We search 12 crystals that contain titanium for a formation energy of -0.617 eV/atom, allowing a deviation of 0.100 eV/atom. The calculations, one candidate at a time, use PBEsol in Quantum ESPRESSO 7.5.

Before starting, we gather the volume per atom of each candidate from earlier calculations in the following table.

```
candidate       structure  volume per atom (Å³)
HfTiPb2O6            Pmm2                  13.4
TiGe2O6              C222                  17.7
ZrHfTi4N6              Cm                  10.2
Ti2SiPb             P-6m2                  19.2
ZrTiVN3              I4mm                  10.0
Sc2TiO5            Cmc2_1                  12.3
HfTi3ZnAu              Cm                  17.0
Ti2Ni        antifluorite                  16.0
HfTi3Si4             Pmmm                  14.9
La2TiGaO6          P4/mmm                  11.8
HfTi3Si2Ge2            Pm                  15.6
Hf3TiSi4             Cmmm                  18.0
```

For crystals that contain titanium, earlier results suggest that a larger volume per atom mostly goes with a higher formation energy. This trend helps us decide which candidate to try next.

The calculation for TiGe2O6, our first candidate, yields -2.101 eV/atom. Because the value is below the target, we look for a larger volume per atom and take Ti2SiPb (19.2 Å³). Its result is -0.210 eV/atom. A straight line through the last two results puts the target at a volume per atom of about 18.9 Å³. Nearest remaining: Hf3TiSi4 (18.0 Å³), which gives -0.561 eV/atom. This crystal is therefore the one we were looking for, and the search ends here.